Which of 15 crystals of space group P-43m that contain oxygen has a formation energy of -0.56 eV/atom, within 0.10 eV/atom? Candidates are calculated one after another with PBEsol, run in VASP 6.6.1. Earlier calculations give the following values of volume per atom for the candidates.

| candidate | volume per atom (Å³) |
|---|---|
| Na7LiO4 | 13.4 |
| Mg3CdO4 | 12.9 |
| Be4Te3O | 17.3 |
| Zr3SiO8 | 10.5 |
| Y4MgP4O | 20.9 |
| ZnCd3O4 | 15.1 |
| La4MgP4O | 23.8 |
| ZrHf3O8 | 10.7 |
| MgSc4P4O | 18.5 |
| Cd4S3O | 22.4 |
| Zn3CdO4 | 12.8 |
| TiNb3O8 | 10.2 |
| Zr3HfO8 | 10.9 |
| Be4Se3O | 13.9 |
| Zr3GeO8 | 10.7 |

The choice was guided by earlier results for crystals of space group P-43m that contain oxygen: where the volume per atom is larger, the formation energy is mostly higher as well. For ZnCd3O4, taken first, the formation energy is -1.12 eV/atom. To bring the result up, Be4Te3O is calculated next, with a larger volume per atom of 17.3 Å³. It gives -0.59 eV/atom. The crystal sought has been found.